Among 11 crystals of space group P-43m, a crystal is sought whose bulk modulus equals 42.86 GPa to within 3.00 GPa. Candidates are calculated one after the other with AM05 in VASP.

The following table lists the volume per atom of the candidates, taken from earlier calculations.

```
candidate  volume per atom (Å³)
Si3Ge5                    21.91
Si7Ge                     20.42
Be4Te3O                   17.39
Be4Se3O                   13.98
In4Sb3P                   32.42
B4Sb3As                   16.78
B4SbAs3                   14.65
CdHg3Te4                  34.97
SiGe7                     22.76
Zn3CdTe4                  29.75
Be4SO3                     8.60
```

The choice is guided by earlier results for crystals of space group P-43m, in which those with a larger volume per atom mostly have a lower bulk modulus.

A first calculation for B4Sb3As yields 111.61 GPa.

With the value too high, In4Sb3P is chosen next for its larger volume per atom of 32.42 Å³. Its result is 45.14 GPa.

The search is complete, since this crystal meets the target, 42.86 GPa.